The question is at which biaxial strain in the (0001) plane the mean nearest-neighbour distance of ZrS2 (CdI2 type) reaches 2.522 Å, within 0.002 Å. This can be answered with calculations using PBE+D3(BJ) in GPAW. The set of settings is fixed at -4.5, -3, -1.5 and 0 %, and runs outside that set are not possible.

Starting at 0 %, the calculation gives 2.554 Å. The value so far is too high. Since stretching a crystal usually moves its atoms apart, the next setting to try is -1.5 %, which gives 2.543 Å. From a straight line through the two most recent results, the target should be at about -4.4 %. The run at -4.5 %, as close as possible to that, gives 2.522 Å. That is within tolerance of the target, so the search stops here.